Target: a mean nearest-neighbour distance of 2.6313 Å for TiSi (Cmmm), within 0.0003 Å. The setting varied is thickness of a film with (100) faces, and each run is carried out with r2SCAN+rVV10 in the unnamed code. The workflow supports runs at the following settings only: 5.4, 7.2, 9 and 10.8 Å.

We start at 7.2 Å, which gives 2.6321 Å. The value is above the target. With only one point, the direction is not yet known, so the next run is at 10.8 Å, giving 2.6234 Å.

With the target bracketed by 7.2 Å and 10.8 Å, the search continues at 9 Å. The result is 2.6314 Å. As this falls within the tolerance, the search is complete after three runs.